The aim of this part of the work was to locate the biaxial strain in the (0001) plane for which the maximum atomic spin moment of Hf3VS8 (P-3m1) equals 1.126 μB within a tolerance of 0.008 μB. The calculations were carried out with rVV10 in VASP. Since runs are possible only at -2, -1, 0, +1 and +2 %, the answer is restricted to these values.

Starting at 0 %, we obtain 1.184 μB.

As this exceeds the target and the direction of the dependence was not yet known, we made a second run at +2 % and obtained 1.283 μB.

A straight line through the last two results reaches the target at about −1.2 %. The nearest available setting is −1 %, which gives 1.129 μB.

This is close enough to the target of 1.126 μB to fall within the tolerance, which ended the search.